## Finding the strain along [100] under uniaxial stress that gives LiAg3Br2Cl2 (P4mm) a target uniaxial stress

Target: a uniaxial stress of -0.364 GPa for LiAg3Br2Cl2 (P4mm), within 0.040 GPa. Setting varied: strain along [100] under uniaxial stress. Each run is calculated with GFN1-xTB in tblite 0.8.0. Calculations can be performed at -2, -1, +1 and +2 % only.

Starting at +2 %, the run returns 0.370 GPa.
+1 % is chosen next because the value is too high and more stretching needs more tensile stress. The calculation returns 0.191 GPa.
The last two runs define a straight line that meets the target at about -2.1 %. The nearest possible setting, -2 %, yields -0.355 GPa.
The result matches the target -0.364 GPa within the tolerance, so no further runs are needed.

All runs from the steps above are collected in the following table in chronological order.

```json
[
  {"strain (%)": 2, "uniaxial stress (GPa)": 0.370},
  {"strain (%)": 1, "uniaxial stress (GPa)": 0.191},
  {"strain (%)": -2, "uniaxial stress (GPa)": -0.355}
]
```